Calculations with PBE+D3(BJ) in VASP are carried out at several settings of biaxial strain in the (001) plane in order to determine where the volume per atom of AgIO4 (I-42m) reaches 15.965 Å³, within 0.020 Å³. The set of admissible settings is restricted to -2, -1, 0, +1 and +2 %.

At -2 %, the starting point, the calculation returns 15.851 Å³.

At this stage the result is too low. It is known that stretching a crystal usually gives it more volume. The search therefore moves to 0 %, where the calculated value is 16.093 Å³.

A linear estimate based on the last two results places the target near -1.1 %. The run is made at the closest available setting, -1 %, and yields 15.972 Å³.

This is sufficiently close to 15.965 Å³, and the search concludes at this point.

A complete record of the runs described above, in the order of execution, is given below.

```
strain (%)  volume per atom (Å³)
-2                        15.851
0                         16.093
-1                        15.972
```